We are looking for a crystal with an effective hole mass of 0.402 mₑ, give or take 0.080 mₑ, among 15 crystals of four elements. Each candidate is calculated in turn with PBE, using ABINIT.

Earlier calculations give the following values of minimum direct gap for the candidates.

```
candidate           minimum direct gap (eV)
MgZn5Cd2S8 (P3m1)                     1.597
MgZn2SeS2 (P3m1)                      1.592
Al5Ga2BN8 (P3m1)                      2.947
AlGa3As2P2 (R3m)                      0.953
AlGa3AsP3 (Cm)                        1.303
Zr2HfTiO8 (I-42m)                     3.596
HfTiPb2O6 (Amm2)                      2.829
LuAlGa2O6 (R3)                        3.530
MgZn5Cd2Se8 (P3m1)                    0.874
CsLiTa2O6 (Pmm2)                      3.531
KAgPdBr4 (Pmmm)                       0.944
Li2TaNbO6 (R-3)                       2.985
HfTiPb2O6 (R3m)                       2.818
NaAlSi2N4 (I-4)                       3.490
MgZn5Cd2Te8 (P3m1)                    0.883
```

Among crystals of four elements, a larger minimum direct gap has mostly gone with a larger effective hole mass in earlier results. The search uses this as a guide.

The first candidate is Zr2HfTiO8, and its effective hole mass comes out as 1.696 mₑ. Above target, hence a candidate with a smaller minimum direct gap: MgZn5Cd2S8, with 1.597 eV, giving 0.573 mₑ. On a straight line through the last two results, the target would lie at a minimum direct gap of roughly 1.293 eV. Among the remaining candidates AlGa3AsP3 comes closest, with 1.303 eV. It gives 0.207 mₑ. Linear estimate from the last two results: a minimum direct gap of about 1.460 eV. The closest remaining candidate is MgZn2SeS2, at 1.592 eV, which gives 0.371 mₑ. This crystal is the one sought, and the search ends.